Among 13 crystals of space group P-6 that contain nitrogen, we look for one with a shear modulus of 100 GPa ± 4 GPa. Candidates are calculated one by one with PET-OMat-S in UPET. From earlier calculations, the candidates have the following formation energies:

| candidate | formation energy (eV/atom) |
|---|---|
| Ti3Si3N8 | -1.1694 |
| Ta2WN3 | -0.8176 |
| ZrVRuN3 | -0.4113 |
| ZrTa2Nb2WN6 | -1.0606 |
| Ba3Sr3Zn2N6 | -0.3721 |
| TaCrN2 | -0.7064 |
| HfVN2 | -1.2350 |
| VW2N3 | -0.5216 |
| VMo2N3 | -0.5810 |
| Ta2CrN3 | -0.7741 |
| Ta2NbN3 | -1.1445 |
| Ta2MoN3 | -0.8450 |
| ZrHf2W3N6 | -1.0813 |

Earlier results for crystals of space group P-6 that contain nitrogen show that those with a higher formation energy mostly have a lower shear modulus. This guides the choice.

1. Starting with Ta2WN3, the calculation gives 157 GPa.
2. Too high, so next a crystal with a higher formation energy: ZrVRuN3, at -0.4113 eV/atom. It gives 73 GPa.
3. A straight line through the last two results puts the target at a formation energy of about -0.5419 eV/atom. Of those left, VW2N3 (-0.5216 eV/atom) is nearest and gives 102 GPa.

With this result the target 100 GPa is met, and this crystal is the answer.